This entry seeks the strain along [0001] under uniaxial stress at which TiCu (WC type) has a Fermi velocity of 2.594 ×10⁵ m/s. A deviation of 0.010 ×10⁵ m/s is accepted. The runs use PBE in VASP 6.6.1. Runs are available only at the following settings: -2.4, -1.6, -0.8 and 0 %.

Starting at -2.4 % gives a value of 2.515 ×10⁵ m/s.

The first setting tried was the outermost one available. The value it produced was too low. Only one direction is left open. The next run uses -1.6 % and returns 2.595 ×10⁵ m/s. This lies within the tolerance, and the search ends.